The task is to find a crystal with a density of 3.63 g/cm³, within 0.10 g/cm³, among 11 crystals that contain phosphorus. The density of each candidate is computed separately with MACE-MPA-0 in MACE 0.3.16. Each candidate's mean atomic mass, known in advance, is given below.

| candidate | structure | mean atomic mass (u) |
|---|---|---|
| In4Sb3P | Cm | 106.94 |
| K4HgP2 | R-3m | 59.85 |
| Ga2SbP | R3m | 73.05 |
| GaInAsP | Cm | 72.61 |
| Al3CuP2Se2 | P-4m2 | 45.55 |
| CaCu2P2 | I4/mmm | 45.82 |
| In4As3P | R3m | 89.38 |
| AlInP6O18 | P1 | 23.68 |
| Al4As3PO16 | I-4 | 25.82 |
| Lu2BiP | P4/nmm | 147.47 |
| Cd2PI | P3m1 | 95.67 |

For crystals that contain phosphorus, earlier results indicate that the density is mostly higher where the mean atomic mass is higher. The choice of candidates follows this trend.

For K4HgP2, the first candidate, the calculation gives 2.82 g/cm³.

This is too low, so a crystal with a higher mean atomic mass is tried next: Ga2SbP, whose mean atomic mass is 73.05 u. It gives 4.80 g/cm³.

A linear estimate based on the last two runs points to a mean atomic mass of about 65.25 u. GaInAsP, at 72.61 u, is the nearest remaining choice and gives 4.79 g/cm³.

After three runs, the interval for mean atomic mass has narrowed to 59.85 u to 72.61 u. This follows from the results and from the rule used to choose each candidate. Since no untried candidate lies in the interval, no further run is made. The closest value found was 2.82 g/cm³, obtained for K4HgP2.